The question for SrZrO3 (I4/mcm) is which strain along [001] under uniaxial stress puts its uniaxial stress at -5.219 GPa, allowing 0.500 GPa either way. We find out with PBE calculations in Quantum ESPRESSO 7.5. Calculations were possible only at -1.6, -0.8, +0.8 and +1.6 %.

At -0.8 %, the first calculation gives -2.364 GPa.

The value so far is too high. Since more stretching needs more tensile stress, the next setting should lie on the side that corrects this, so we try -1.6 %, which gives -4.901 GPa.

That is close enough to the target of -5.219 GPa, and the search stops after two runs.